## Tuning the mean nearest-neighbour distance of VAlC2 (R3m) through the thickness of a film with (11-20) faces

This page records a search for the thickness of a film with (11-20) faces that gives VAlC2 (R3m) a mean nearest-neighbour distance of 1.8590 Å, within 0.0005 Å. All runs were made with PBEsol in GPAW 26.7.0. No settings other than 4.9, 6.5, 8.1 and 9.8 Å are accessible for the runs.

First, 9.8 Å is tried. This gives 1.8697 Å. Too high a value was returned by the first run, made at an extreme setting. This left settings on a single side, of which 8.1 Å was taken next. It gave 1.8676 Å.

The direction was right, but the step was too short. A run further on, at 6.5 Å, gives 1.8616 Å. The value moved toward the target without reaching it. Going further, to 4.9 Å, gives 1.8592 Å. The result lies close enough to the target, and no further runs are needed. In total, four runs were made.